Out of 10 crystals of two elements, we look for one with a Debye temperature of 469.89 K, within 40.00 K, and compute the Debye temperature one candidate at a time with GFN1-xTB in tblite 0.8.0. Here is the mean atomic mass for all the candidates, known before we begin:

| candidate | structure | mean atomic mass (u) |
|---|---|---|
| TiN | rock salt | 30.94 |
| SiSn | P-3m1 | 73.40 |
| Si3Sn7 | R3m | 91.52 |
| GeC7 | P-43m | 19.59 |
| Ge5Sn3 | P-43m | 89.91 |
| SiGe | P-3m1 | 50.36 |
| Si3C5 | P-43m | 18.04 |
| Si5Sn | C2/m | 43.19 |
| Si3Sn | R3m | 50.74 |
| SiSn2 | P3m1 | 88.50 |

We lean on a trend from earlier results. In crystals of two elements, the ones with a higher mean atomic mass mostly show a lower Debye temperature, and that tells us where to look.

We begin with Si3Sn and get 352.53 K.

Since we're below the target, we try Si5Sn, with its lower mean atomic mass of 43.19 u. It gives 405.65 K.

Fitting a straight line to the last two results, we land at a mean atomic mass of roughly 34.06 u. Among those left, TiN is closest with 30.94 u, and it gives 676.80 K.

Look at what the three runs give us. Together with the search rule, they say the crystal we want has a mean atomic mass between 30.94 u and 43.19 u, with 469.89 K as the aim. No candidate we have not tried yet lands in that range, so the search stops here. The nearest value belongs to Si5Sn, at 405.65 K.